### Tuning the mean nearest-neighbour distance of MnSe (Cmc2_1) by strain along [010] under uniaxial stress

The aim is to find the strain along [010] under uniaxial stress at which the mean nearest-neighbour distance of MnSe (Cmc2_1) reaches 2.4621 Å, within 0.0007 Å. Calculations with PBEsol in GPAW are used to answer this. Runs can be carried out at -2, -1, 0, +1 and +2 %, and at no other settings.

At +2 %, the initial calculation yields 2.4655 Å.

Given that stretching a crystal usually moves its atoms apart, and that the present value is too high, the setting 0 % follows. Its result is 2.4583 Å.

The last two runs, joined by a straight line, point to roughly +1.1 %. Since +1 % is the nearest setting available, it is calculated next and gives 2.4618 Å.

Since the target of 2.4621 Å is met within the tolerance, the search stops here.